For LaGa2BiO6 (P4/mmm), the question is which pressure gives a lattice parameter c of 7.7705 Å within 0.0070 Å. It is answered with PBE calculations, run in Quantum ESPRESSO. The choice is limited to 0, 2.5, 5 and 10 GPa, since these are the only settings at which runs can be made.

The result of the first run, at 10 GPa, is 7.6787 Å. It is known that pressure usually shortens the lattice parameters. As the value obtained so far is too low, the search moves to 5 GPa, and the result there is 7.7395 Å. Drawing a straight line through the two latest points puts the target at roughly 2.5 GPa. At 2.5 GPa, the nearest available setting, the result is 7.7739 Å. Since this falls within the tolerance, the search is complete after three runs.

The following table records each of these runs in sequence, from the first to the last.

```
pressure (GPa)   c (Å)
10              7.6787
5               7.7395
2.5             7.7739
```